**Adjusting the biaxial strain in the (100) plane to set the volume per atom of AgMo (Cmmm)**

The question here is at which biaxial strain in the (100) plane the volume per atom of AgMo (Cmmm) reaches 16.076 Å³, within 0.010 Å³. We answer it with r2SCAN calculations in VASP. For this question the available settings are -2, -1, 0, +1 and +2 %. Intermediate values cannot be run.

A first run at 0 % yields 16.167 Å³. The result so far is too high, and stretching a crystal usually gives it more volume. On that basis the search continues with −1 %, which returns 16.124 Å³. Following a straight line through the last two runs leads to roughly −2.1 %. The closest available setting, −2 %, yields 16.078 Å³. This is within the tolerance, so the search ends here.